## Finding a crystal with a given shear modulus among crystals of four elements

Which of 10 crystals of four elements has a shear modulus of 68 GPa, within 4 GPa? We calculate the shear modulus for one candidate at a time, with LDA in VASP.

We already know the volume per atom of every candidate from earlier calculations. Here they are.

| candidate | structure | volume per atom (Å³) |
|---|---|---|
| LiCoIrSi | F-43m | 10.82 |
| Mg2SiGeN4 | Pc | 10.96 |
| BeCdSeS | P3m1 | 20.12 |
| Mg6SiTe2C | Fm-3m | 20.45 |
| BaLiTeF | P4/nmm | 22.86 |
| YScInN3 | P3m1 | 12.37 |
| Zn2SiGeP4 | I-4 | 18.82 |
| Cd2Sn2Se3S | R3m | 23.12 |
| Al2Ga2InP5 | Imm2 | 20.82 |
| TaAlPb2O6 | P4/mmm | 11.90 |

Earlier results for crystals of four elements show that those with a larger volume per atom mostly have a lower shear modulus. We use this to guide the choice.

Candidate one is Cd2Sn2Se3S. The calculation gives 27 GPa.

This is too low. So we pick a crystal with a smaller volume per atom: Zn2SiGeP4, with 18.82 Å³. It gives 56 GPa.

We need a higher value, so we move to a smaller volume per atom. YScInN3 has 12.37 Å³ and gives 112 GPa.

The search ends here without a match. The results so far and the search rule place the wanted volume per atom between 12.37 Å³ and 18.82 Å³. No untried candidate falls in that range. The closest result is that of Zn2SiGeP4, with 56 GPa.